Search among 14 crystals that contain nitrogen for a minimum direct gap of 2.082 eV (tolerance 0.100 eV). Each candidate run separately, r2SCAN in VASP. Before the runs, all structures had been relaxed with PBEsol.

Mean atomic mass is available for every candidate:

| candidate | mean atomic mass (u) |
|---|---|
| AlGaPN (Pm) | 35.42 |
| Al5Sb2AsN2 (C2) | 48.14 |
| AlGaInN3 (P2_1) | 42.26 |
| Ge2SiN4 (spinel) | 32.77 |
| YIn3N4 (Pmmm) | 61.17 |
| Si3Ge3N8 (R-3m) | 29.59 |
| AlGa2In2N5 (Imm2) | 46.61 |
| Y2Sc2InN5 (C2/m) | 45.26 |
| Al2GaN3 (Pm) | 27.62 |
| ZrZnAl2N4 (Pm) | 33.32 |
| ScInN2 (Pmma) | 46.95 |
| Al3Ga2BN6 (Cm) | 26.27 |
| CaLi4N2 (I4_1/amd) | 13.69 |
| Sb4N3F3 (C2/m) | 58.61 |

The choice of candidates relies on earlier results for crystals that contain nitrogen, in which a higher mean atomic mass has mostly come with a smaller minimum direct gap.

The first candidate, Ge2SiN4, gives 2.204 eV. Above target, so higher mean atomic mass next: ZrZnAl2N4, mean atomic mass 33.32 u, gives 2.972 eV. Away from the target with ZrZnAl2N4, contrary to what mean atomic mass suggested. Continuing the search. Since the value exceeds the target, AlGaInN3 follows, with a higher mean atomic mass (42.26 u) and a result of 2.149 eV. Accepted as the crystal looked for. Total: three runs.